The question is this. At which thickness of a film with (11-20) faces does the band gap of MgZnSeS (P3m1) reach 2.654 eV, within 0.020 eV? Calculations with PBE in VASP 6.6.1 will answer it. The choice of setting is limited. A run can be made at 6, 8.1, 10.1 and 12.1 Å only.

We begin at 10.1 Å. The result is 2.442 eV.

This is too low. One run does not show which way to go. A second run is therefore made at 12.1 Å. It gives 2.349 eV.

The direction was wrong. We reverse and try 8.1 Å, which yields 2.593 eV.

Progress was made, but not enough. Moving further, to 6 Å, we obtain 2.666 eV.

This lies within the tolerance of the target, so the search ends.